We want a crystal with a shear modulus of 21 GPa, within 1 GPa, from a list of 8 crystals of space group Pm-3m that contain fluorine. Method: PET-MAD-S 1.6, program: UPET, one candidate per run.

The table below gives the mean nearest-neighbour distance of each candidate, taken from earlier calculations.

```
candidate  mean nearest-neighbour distance (Å)
Na4Br3F                                  2.870
Ca3PbF8                                  2.398
Sr3CdF8                                  2.416
Na4HF3                                   2.310
Ca3PF3                                   2.639
Ca3NF3                                   2.395
Cs3RbF4                                  2.968
Ca3AsF3                                  2.682
```

The choice is guided by earlier results for crystals of space group Pm-3m that contain fluorine, where a larger mean nearest-neighbour distance mostly came with a lower shear modulus.

1. Cs3RbF4 goes first and gives 12 GPa.
2. Too low, so we chose Na4Br3F, with a smaller mean nearest-neighbour distance of 2.870 Å. It gives 14 GPa.
3. That falls short. Trying a smaller mean nearest-neighbour distance with Ca3AsF3 (2.682 Å) gives 33 GPa.

After three runs, the search ends without a suitable crystal. By the guiding rule and what we've computed, its mean nearest-neighbour distance should lie between 2.682 Å and 2.870 Å. No untried candidate does. The best we got was 14 GPa, for Na4Br3F.